For CuScO2 (R-3m), the share of Cu replaced by Ag is varied until the volume per atom is within 0.050 Å³ of 13.564 Å³. All runs use HSE06 in VASP. Calculations are available only at 0, 25, 50, 75 and 100 %.

The search starts at 0 %, which gives 12.877 Å³. The search started at an end of the setting range. That run gave a value below the target, so the remaining candidates all lie on one side of it. 50 % is next and gives 13.416 Å³. From the last two points, a straight line predicts the target at about 64 %. Running at 75 %, the nearest available value, gives 13.676 Å³. Result: no setting within the tolerance. Neighbouring settings 50 % and 75 % give values on either side of 13.564 Å³. The nearer one is 75 %, at 13.676 Å³. Interpolating linearly, 13.564 Å³ would be reached at about 64 %.